At which pressure does the lattice parameter a of Li3Ag3AsP (P3m1) come to 4.356 Å, within 0.020 Å? The search answers this with MACE-MPA-0 calculations in MACE. Calculations are available only at 0, 5, 10 and 20 GPa.

At 10 GPa, the first run gives 4.274 Å. A result that is too low calls for a change of setting. The change is chosen because pressure usually shortens the lattice parameters. 0 GPa is taken next. It yields 4.466 Å. By a straight line through the last two results, the target lies at about 5.7 GPa. Of the available settings, 5 GPa is nearest. It yields 4.366 Å. The result matches the target of 4.356 Å within the tolerance. No further run is needed.